At which biaxial strain in the (0001) plane does the density of Ti4AlN3 (P6_3/mmc) reach 4.761 g/cm³, within 0.006 g/cm³? Calculations with CHGNet 0.3.0 in the chgnet package are used to answer this question. Within this study, a crystal can be computed at -1.6, -0.8, 0, +0.8 and +1.6 % only.

A first calculation at +1.6 % yields 4.663 g/cm³. It is well established that stretching a crystal usually lowers its density. As the current result was too low, the setting +0.8 % was the sensible next choice, and it returned 4.692 g/cm³. The two latest results, joined by a straight line, suggest about −1.10 %. At −0.8 %, the closest available value, the calculation gives 4.758 g/cm³. The value is acceptably close to 4.761 g/cm³, and no further runs are required.